Screening of point defects in crystals that contain vanadium for a target change in volume per atom

One of 9 point defects in crystals that contain vanadium is to be identified whose change in volume per atom comes to 0.596 %, within 0.100 %. The candidates are calculated in turn with PBE in CP2K 2026.2. The following table lists the candidates together with their distance to the site's neighbours, taken from earlier calculations.

\begin{tabular}{lrrr}
\hline
candidate & crystal structure & defect & mean distance to neighbours (Å) \\
\hline
TaVO4 & Cmmm & 25\% Cl & 2.51 \\
VC & rock salt & 25\% Ti & 2.10 \\
VBi2AsO8 & I-4 & Pb-doped, cell of 24 atoms & 2.51 \\
V3Si & Pm-3n & 12.5\% Zn & 2.68 \\
TiVRuC & P-3m1 & 12.5\% Ir & 2.81 \\
VN & NiAs type & 25\% O & 2.12 \\
Ti2V2Si7Ge & C2 & 14.3\% Cu & 2.63 \\
NbV2WSi8 & Pmmm & Ti-doped, cell of 24 atoms & 2.64 \\
V3Ge & Pm-3n & 12.5\% As & 2.65 \\
\hline
\end{tabular}

For point defects in crystals that contain vanadium, previous calculations indicate that the change in volume per atom is mostly smaller where the distance to the site's neighbours is larger. The candidates are selected on this basis. The search begins with VC with 25% Ti. Its change in volume per atom is 2.992 %. Too high a result calls for a larger distance to the site's neighbours. The candidate TaVO4 with 25% Cl, at 2.51 Å, gives 21.031 %. The rule of thumb fails for TaVO4 with 25% Cl, whose result moved away from the target. Factors other than the distance to the site's neighbours evidently contribute, and further candidates are examined. Being above the target, the result points to a crystal with a larger distance to the site's neighbours. For TiVRuC with 12.5% Ir, with 2.81 Å, the calculation gives 0.042 %. Since the value is too low, the search moves to a smaller distance to the site's neighbours and takes V3Si with 12.5% Zn (2.68 Å), which yields 0.620 %. Since this crystal matches the target of 0.596 %, the search concludes with it.